The question is which share of Hf replaced by Zr gives HfSi2 (Cmcm) a density of 8.1 g/cm³, within 0.2 g/cm³. It is answered by calculations with PBEsol, carried out in the unnamed code. Calculations are available only at the following settings: 0, 25, 50, 75 and 100 %.

The search begins at 50 %, which gives 6.6 g/cm³. The value is too low. As a single run gives no direction, a second is made at 100 %, giving 5.0 g/cm³.

A linear estimate from the last two runs puts the target at about 3 %. The closest setting available is 0 %, and it gives 8.2 g/cm³. The result agrees with the target of 8.1 g/cm³ within the tolerance, so the search stops here.

Below, the runs set out above are listed in full, in the order in which they were made.

| share replaced (%) | density (g/cm³) |
|---|---|
| 50 | 6.6 |
| 100 | 5.0 |
| 0 | 8.2 |